The task: find the biaxial strain in the (110) plane that gives Rb2CaH4 (I4/mmm) an effective hole mass of 2.887 mₑ, within 0.020 mₑ. We calculate with mBJ in VASP. The geometries are those relaxed with r2SCAN, not with the method used for the values. We restrict the search to the settings we can compute, which are -3, -2, -1 and 0 %.

We begin with 0 %. This gives 3.089 mₑ. The first run used a setting at one end of the range and gave a value that is too high. Only settings on one side remain. The next run therefore uses -1 %, which gives 2.992 mₑ.

We draw a straight line through the last two results. It hits the target near -2.1 %. We run at -2 %, the closest setting, and get 2.886 mₑ. That is close enough to 2.887 mₑ, and we stop here after three runs.

Read the table from top to bottom to follow the runs as they happened.

| strain (%) | hole mass (mₑ) |
|---|---|
| 0 | 3.089 |
| -1 | 2.992 |
| -2 | 2.886 |